Calculations with MS2 in GPAW are carried out at several values of the pressure until the minimum direct gap of BaAlGeH (P3m1) lies within 0.004 eV of 1.338 eV. Only the settings 0, 2, 4 and 8 GPa may be used for the runs.

Starting at 0 GPa, one obtains 1.323 eV.

The search began at the end of the range. That first value was too low. So the remaining settings all lie on one side. Next comes 2 GPa, which gives 1.336 eV.

The result meets the target within the tolerance, and the search stops here, after two runs.